You wanted to know what share of As replaced by Bi brings the lattice parameter c of BaPd2As2 (P4/mmm) to 6.3522 Å, give or take 0.0300 Å. I ran r2SCAN calculations in VASP 6.6.1 to find out. Bear in mind that the only settings available for runs are 0, 25, 50, 75 and 100 %.

I started at 50 %, which gave 6.2519 Å. That is below the target. To see which way the value moves, a second run was needed, and at 100 % it gave 6.4449 Å.

Fitting a straight line to the last two runs points to about 76 %. The run at 75 %, as close to that as the settings allow, gave 6.3437 Å. That falls within the tolerance, so no further runs were needed.